We look for the biaxial strain in the (0001) plane at which Si7Ge3 (R3m) has a volume per atom of 21.4 Å³. A deviation of up to 0.1 Å³ is accepted. The calculations use Tersoff in LAMMPS. Runs can be carried out at -1, 0, +1 and +2 % and at no other settings.

We begin with a run at 0 %. This gives 20.8 Å³.

At this point the value is too low. The relevant fact is that stretching a crystal usually gives it more volume. This points to +1 % as the next setting. The run gives 21.1 Å³.

The last two runs define a straight line. That line meets the target at about +2.0 %. The next run is at the nearest available setting, +2 %, and gives 21.4 Å³.

That meets the target of 21.4 Å³. No further runs are needed.